Finding the pressure that gives YH2F (P4/mmm) a chosen minimum direct gap

The question is which pressure brings the minimum direct gap of YH2F (P4/mmm) to 3.71 eV, within 0.02 eV. Calculations with HSE06@PBE in GPAW 26.7.0 answer it. The geometries are PBEsol-relaxed. Runs are possible only at 0, 1.5, 3 and 6 GPa.

The first run, at 6 GPa, gives 3.48 eV. The first setting lay at the edge of the range. The resulting value was too low. The search could only continue in one direction. It continued with 1.5 GPa. The value there is 3.74 eV. The target lies between the results at 1.5 GPa and 6 GPa. The next run is at 3 GPa, between the two. It gives 3.65 eV. No setting meets the target. The neighbouring settings 1.5 GPa and 3 GPa bracket 3.71 eV. Neither result is within the tolerance. The closer one is 1.5 GPa, at 3.74 eV. A straight line between the two reaches 3.71 eV at about 2.0 GPa.